Exercise: at which biaxial strain in the (001) plane does the in-plane stress of Na3AsSe3 (P2_13) reach -1.1 GPa, within 0.1 GPa? We answer this with calculations using PET-MAD-S 1.6 in UPET 0.3.1. The runs can be done at -2.4, -1.2, +1.2 and +2.4 %. No other settings are possible.

The first setting is +1.2 %. The value there is 0.4 GPa. The value so far is too high. We know that more stretching needs more tensile stress. So the next setting is -1.2 %, on the side this points to. It gives -0.5 GPa. A straight line through the last two runs reaches the target at about -2.8 %. The nearest setting available is -2.4 %. It gives -1.1 GPa. The target of -1.1 GPa is reached within the tolerance. The search ends after three runs.